Using PBEsol in VASP, we calculate the mean nearest-neighbour distance of 13 crystals of space group P3m1 that contain gold one at a time until one comes to 2.539 Å, within 0.020 Å. Each candidate comes with a known mean atomic mass, as listed below.

| candidate | mean atomic mass (u) |
|---|---|
| AlGaAuP3 | 64 |
| AgAuPd2Sn2 | 126 |
| Ag2AuSn | 133 |
| CuAuPdSn | 121 |
| InNi3AuBi | 116 |
| In3Ni2Au3Pd4 | 123 |
| In2CoAu | 121 |
| CsAu3IN | 144 |
| CoCuAu | 106 |
| AuSbS2 | 96 |
| Ag6Au5Sb3 | 143 |
| InNi2Au2Pd2Ge | 114 |
| Al2Cu2Ag2Au3 | 110 |

Within crystals of space group P3m1 that contain gold, earlier results show the mean atomic masses and mean nearest-neighbour distances mostly rising together, with a higher mean atomic mass usually meaning a larger mean nearest-neighbour distance. This is what guides our choice. For the first candidate, In3Ni2Au3Pd4, the calculation gives 2.652 Å. Too high, so we move to a lower mean atomic mass and try Al2Cu2Ag2Au3 (110 u). Its result is 2.628 Å. To bring the result down, we choose CoCuAu, whose mean atomic mass is lower at 106 u. The calculation gives 2.546 Å. This crystal meets the target of 2.539 Å within the tolerance, which ends the search after three runs.